## Point defects in crystals that contain arsenic: search for a given change in volume per atom

We searched 10 point defects in crystals that contain arsenic for one with a change in volume per atom of 0.678 % (within 0.100 %). Candidates were calculated one after another with GFN1-xTB in tblite.

From earlier calculations we had the following values of distance to the site's neighbours for the candidates.

| candidate | crystal structure | defect | mean distance to neighbours (Å) |
|---|---|---|---|
| AlInAsP | R3m | Ge-doped, +3% biaxial strain in the (0001) plane, cell of 28 atoms | 2.577 |
| Al3Ga3SbAs5 | P3m1 | 8.33% Si | 2.503 |
| Ga6SbAs5 | P3m1 | Si-doped, cell of 36 atoms | 2.388 |
| GaAlAs2 | Pmn2_1 | S-doped, cell of 32 atoms | 2.450 |
| Ga4InAs5 | I-4 | 8.33% Be | 2.304 |
| Al4Ga2As3P3 | P3m1 | Mg-doped, cell of 48 atoms | 2.496 |
| In6As5P | Pm | Se-doped, cell of 24 atoms | 2.693 |
| Al4GaAs5 | Cm | 12.5% Cd | 2.823 |
| Ga2In3As5 | I-4m2 | 20% Te | 2.880 |
| Al6As5P | Cm | Zn-doped, cell of 36 atoms | 2.538 |

We used a trend from earlier results for point defects in crystals that contain arsenic: those with a larger distance to the site's neighbours mostly have a larger change in volume per atom.

The first candidate was Ga4InAs5 with 8.33% Be, and its change in volume per atom came out as −2.753 %. Too low. The next candidate, Zn-doped Al6As5P, had a larger distance to the site's neighbours of 2.538 Å and came out at 0.747 %. So this was the crystal in question, found after two runs.